The task is to determine the pressure that brings the mean nearest-neighbour distance of NbSn3S8 (P-3m1) to 2.5014 Å within 0.0005 Å. All runs use LDA in VASP 6.6.1. The accessible settings are limited to 0, 0.5, 1 and 2 GPa.

Run 1 at 0 GPa: 2.5114 Å. Status: too high. Because pressure usually brings the atoms closer together, the search moves to 1 GPa, which yields 2.5063 Å. Drawing a straight line through the last two points puts the target near 1.96 GPa. The run at 2 GPa, the closest available setting, gives 2.5017 Å. This is within tolerance of the target, and the search ends.

All runs described above are listed below in the order in which they were made.

```
pressure (GPa)	mean nearest-neighbour distance (Å)
0	2.5114
1	2.5063
2	2.5017
```